This search looks for the biaxial strain in the (001) plane that brings the volume per atom of WMo2TeO12 (I4mm) to 14.6 Å³ within 0.1 Å³, using SevenNet with SevenNet-l3i5. Calculations are possible at 0, +1, +2 and +3 %, and at no other settings.

The first run, at 0 %, gives 14.3 Å³. So far the value is too low, and stretching a crystal usually gives it more volume. That points to +2 % as the next setting, and it gives 14.9 Å³. A linear estimate from the last two runs suggests +1.0 %. The nearest setting on offer is +1 %, and it gives 14.6 Å³. This is within the tolerance of the target, so the search stops here.